We look for the biaxial strain in the (0001) plane that gives ZnSiO3 (R32) a density of 5.091 g/cm³, within 0.010 g/cm³, using SevenNet-l3i5 calculations in SevenNet. Keep in mind that calculations are possible at -1, 0, +1 and +2 % only.

We start at +1 % and obtain 5.022 g/cm³.
So far the result is too low, and it is known that stretching a crystal usually lowers its density. The search therefore continues with 0 % and obtains 5.097 g/cm³.
The target of 5.091 g/cm³ is now met within the tolerance, and the search is complete.
For exactly 5.091 g/cm³, interpolation between the runs gives a setting of about +0.08 %.